I wanted the strain along [001] under uniaxial stress at which Na2Zn2SeC (P4mm) has a uniaxial stress of -0.899 GPa, to within 0.080 GPa. To find it, I ran PBEsol in VASP 6.6.1. The only settings available for runs are -2.4, -1.2, +1.2 and +2.4 %.

I started at +2.4 %, which gives 0.732 GPa.

The result so far is too high. Since more stretching needs more tensile stress, I moved to -1.2 %, which gives -0.432 GPa.

The linear estimate from the last two points is about -2.6 %. I ran the closest available setting, -2.4 %, and got -0.906 GPa.

This lies within the tolerance, which ends the search after three runs.